The question is which of 13 crystals that contain indium reaches a band gap of 1.238 eV, to within 0.100 eV. Each candidate is calculated separately with GLLB-SC, using GPAW. Before these calculations, the structures had been relaxed with r2SCAN, which is a different method.

The mean atomic mass is known for all candidates and is given below.

```
candidate  structure  mean atomic mass (u)
In2Ge2O7       Fd-3m                    44
Al3InP4         Amm2                    40
In2Se3        I4_1md                    93
YGaIn2N4          Pm                    56
AlInP2        Pmn2_1                    51
InAlSb2        I-42d                    96
ZnIn2Se4         I-4                    87
AlInAsP         P3m1                    62
InTlS2          R-3m                    96
Al2GaInO6         R3                    33
InTlTe2       I4/mcm                   144
AlIn3As4       P-43m                    84
ZnAlInO4        Imma                    39
```

Earlier results for crystals that contain indium show that those with a higher mean atomic mass mostly have a smaller band gap. This rule guides the choice of the next candidate.

Candidate 1 is ZnIn2Se4, with a calculated band gap of 2.025 eV. This is too high, so the next candidate should have a higher mean atomic mass. We take InAlSb2, whose mean atomic mass is 96 u. It gives 1.209 eV. The target is met by InAlSb2, with 1.209 eV.